## Crystals that contain manganese screened by Young's modulus

HSE06 calculations in the unnamed code, done one candidate at a time, are used to find which of 13 crystals that contain manganese has a Young's modulus within 10.00 GPa of 88.12 GPa. The mean nearest-neighbour distance of each candidate is known from earlier calculations and is listed in the table below.

| candidate | structure | mean nearest-neighbour distance (Å) |
|---|---|---|
| SrMnSO6 | P312 | 1.7754 |
| Sr4MnCuO6 | C2/m | 2.0745 |
| Sr2MnO3 | Immm | 2.1355 |
| HfMnIrGe | F-43m | 2.6686 |
| MgMnF6 | Fm-3m | 1.8185 |
| SrMnF6 | Fm-3m | 1.8760 |
| MnZnF6 | Fm-3m | 1.8260 |
| CaMnF6 | Fm-3m | 1.8551 |
| SrMnWO6 | P312 | 1.9636 |
| SrMnTeO6 | P312 | 1.9697 |
| TiMnIrGe | F-43m | 2.5802 |
| ZrMnIrGe | F-43m | 2.6784 |
| Mn2Al | I4/mmm | 2.3754 |

Earlier results for crystals that contain manganese show that those with a larger mean nearest-neighbour distance mostly have a higher Young's modulus, and we use this to guide the choice.

1. The search begins with SrMnWO6, for which the Young's modulus is 132.49 GPa.
2. Because the last result is too high, the next choice is MnZnF6, a crystal with a smaller mean nearest-neighbour distance (1.8260 Å). It gives 94.91 GPa.

The result is within the tolerance, so this is the crystal we were looking for.